This section follows a search among 16 crystals that contain bismuth for a Young's modulus of 80.63 GPa, within 3.00 GPa, in which the candidates are calculated one at a time with PET-MAD-S 1.6 in UPET 0.3.1.

Earlier calculations provide the volume per atom for every candidate, as collected below.

```json
[
  {"candidate": "Mg3BiAs", "structure": "Pmm2", "volume per atom (Å³)": 27.12},
  {"candidate": "InAu8Pd4Bi3", "structure": "I4/mmm", "volume per atom (Å³)": 19.02},
  {"candidate": "Cs2CuBiI6", "structure": "P4/mmm", "volume per atom (Å³)": 42.88},
  {"candidate": "Cd3BiAs", "structure": "Cmme", "volume per atom (Å³)": 28.71},
  {"candidate": "Pt4Bi7Sb", "structure": "R3", "volume per atom (Å³)": 25.47},
  {"candidate": "CdSnBi2", "structure": "I-42d", "volume per atom (Å³)": 38.19},
  {"candidate": "Zr4GeBi7", "structure": "Pm", "volume per atom (Å³)": 25.81},
  {"candidate": "Bi4SeS3I4", "structure": "Pm", "volume per atom (Å³)": 33.16},
  {"candidate": "Rb2CuBiCl6", "structure": "P4/mmm", "volume per atom (Å³)": 29.26},
  {"candidate": "InBBiAs", "structure": "R3m", "volume per atom (Å³)": 24.56},
  {"candidate": "Li3BiO4", "structure": "Pmn2_1", "volume per atom (Å³)": 11.91},
  {"candidate": "SrLaBi", "structure": "Imm2", "volume per atom (Å³)": 35.88},
  {"candidate": "Y3BiCl12", "structure": "Im-3m", "volume per atom (Å³)": 37.41},
  {"candidate": "BiSbTe3", "structure": "Cc", "volume per atom (Å³)": 35.42},
  {"candidate": "Pd4Bi4TeSe3", "structure": "R3", "volume per atom (Å³)": 23.65},
  {"candidate": "SrLaBi", "structure": "I4/mmm", "volume per atom (Å³)": 36.30}
]
```

Earlier results for crystals that contain bismuth show that those with a larger volume per atom mostly have a lower Young's modulus. This guides the choice among the candidates.

A first calculation, for SrLaBi (Imm2), gives 57.68 GPa. Being too low, this points towards a smaller volume per atom. The candidate Cd3BiAs, with a volume per atom of 28.71 Å³, gives 27.13 GPa. The result for Cd3BiAs departs from the target, against the rule of thumb, which makes clear that the volume per atom is not all that counts. The search proceeds nonetheless. Since the result falls short of the target, we turn to a smaller volume per atom and take Li3BiO4, with 11.91 Å³, which gives 80.80 GPa. The value lies within the tolerance, so this is the crystal the search was meant to find.